Goal: find the share of Si replaced by Sn at which the Debye temperature of SiC (zinc blende) reaches 825.15 K, within 30.00 K. Calculations with PBEsol in VASP are used to answer this. Only 0, 25, 50, 75 and 100 % are available as settings for the runs.

At 0 %, the first calculation returns 1146.94 K. With the starting run at the edge of the range and its value too high, all remaining candidates lie on one side. Result for 25 %: 832.15 K. Close enough to 825.15 K. Done after two runs.